## Choosing among point defects in crystals that contain lead by maximum gap near the Fermi level

In this exercise, the maximum gap near the Fermi level of 8 point defects in crystals that contain lead is calculated one candidate at a time, using PBE in VASP 6.6.1, until one comes within 0.1 eV of 0.8 eV.

The following table gives the change in volume per atom for each candidate, as found in earlier calculations.

```
candidate,crystal structure,defect,change in volume (%)
PbTiO3,Cmm2,"25% In, +1% biaxial strain in the (110) plane",-0.269
SnPbTeS,R3m,"Bi-doped, cell of 28 atoms",-1.941
SnPb2S3,P2_1/m,"Al-doped, cell of 24 atoms",-2.215
Mg2Pb4SeS5,P3m1,"Au-doped, cell of 36 atoms",-1.288
ZrTiPb2O6,Pmm2,16.7% P,18.811
SnPb2O4,P4_2/mbc,"Bi-doped, cell of 28 atoms",3.125
BaZr2PbO6,Pmm2,16.7% F,0.871
HfSnPb2O6,Amm2,8.33% N,1.138
```

Among point defects in crystals that contain lead, a larger change in volume per atom has mostly gone with a larger maximum gap near the Fermi level in earlier results. This helps us decide which candidate to try. The first candidate is BaZr2PbO6 with 16.7% F, whose maximum gap near the Fermi level comes out at 2.3 eV. To bring the value down, we pick a crystal with a smaller change in volume per atom: Al-doped SnPb2S3, at -2.215 %. This gives 0.2 eV. From a straight line through the two most recent results, we need a change in volume per atom of about -1.333 %. Au-doped Mg2Pb4SeS5, with -1.288 %, is the closest of the remaining candidates and gives 0.8 eV. As this falls within the tolerance, the search ends with this crystal, after three runs in total.